The target was an ionisation energy of 5.376 eV for AlGaIn2P4 (P3m1), within 0.010 eV, reached by varying the thickness of a film with (11-20) faces. The calculations used PBEsol in GPAW. The crystal structures had been relaxed with PBE before these calculations. Runs were possible only at 4, 6.1, 8.1 and 10.1 Å.

A first calculation at 6.1 Å returned 5.554 eV. One run above the target left the direction open, so the next was made at 8.1 Å. It gave 5.501 eV.

The result moved toward the target but fell short. A run further on, at 10.1 Å, gave 5.374 eV. This was within the tolerance, and the search for 5.376 eV ended after three runs.